We looked for a linear thermal expansion coefficient at 300 K of 6.52 ×10⁻⁶/K, within 0.30 ×10⁻⁶/K, among 11 crystals of space group R-3c. One candidate at a time was calculated with PET-OMAD-S in UPET.

The table below lists the shear modulus of each candidate, taken from earlier calculations.

| candidate | shear modulus (GPa) |
|---|---|
| Al2Se3 | 40 |
| AlBO3 | 133 |
| Ga2S3 | 29 |
| MgCO3 | 72 |
| ScBO3 | 77 |
| LuBO3 | 31 |
| Ti2O3 | 53 |
| Ga2O3 | 93 |
| In2S3 | 24 |
| Ga2Se3 | 16 |
| LiNO3 | 32 |

Earlier results for crystals of space group R-3c show that those with a higher shear modulus mostly have a smaller linear thermal expansion coefficient at 300 K. This trend guides the choice of candidates.

1. The first candidate was Ga2S3, with a linear thermal expansion coefficient at 300 K of 11.19 ×10⁻⁶/K.
2. With the result above the target, we turned to Ti2O3, whose shear modulus of 53 GPa is higher. It yielded 6.46 ×10⁻⁶/K.

It is therefore the crystal that was looked for. The search required two runs.